### Films that contain oxygen with a specified ionisation energy

Among 10 films that contain oxygen, a crystal is sought whose ionisation energy is 7.7 eV ± 0.2 eV. Candidates are calculated one by one with PBE in VASP 6.6.1. Known mean nearest-neighbour distance of the candidates (earlier calculations):

| candidate | crystal structure | film | mean nearest-neighbour distance (Å) |
|---|---|---|---|
| TiO2(100) | – | 9 Å, O at the surface | 1.856 |
| GeO2(0001) | P3_221 | 9.6 Å | 1.757 |
| BaHgO2(11-20) | R-3m | 6.3 Å | 2.145 |
| Tl6TeO6(0001) | R-3 | 7.5 Å | 2.174 |
| Lu2O3(10-11) | P-3m1 | 10.9 Å | 2.098 |
| Li3Al2GaO6(10-10) | P31m | 13.9 Å | 1.786 |
| ZrO2(001) | I4_1/amd | 13.5 Å | 2.084 |
| ScAlO3(001) | Pnma | 9.9 Å | 1.930 |
| LaLuO3(100) | Pnma | 12.0 Å | 2.205 |
| SnSiO4(100) | – | 9 Å, O at the surface | 1.767 |

Among films that contain oxygen, a larger mean nearest-neighbour distance has in earlier results mostly gone with a lower ionisation energy. The choice of candidates follows this rule.

The first run, on Tl6TeO6(0001), yields 5.5 eV.

The value is below the target, which calls for a smaller mean nearest-neighbour distance. TiO2(100), at 1.856 Å, gives 7.7 eV.

With this result the crystal matches the target of 7.7 eV within the tolerance, and the search stops.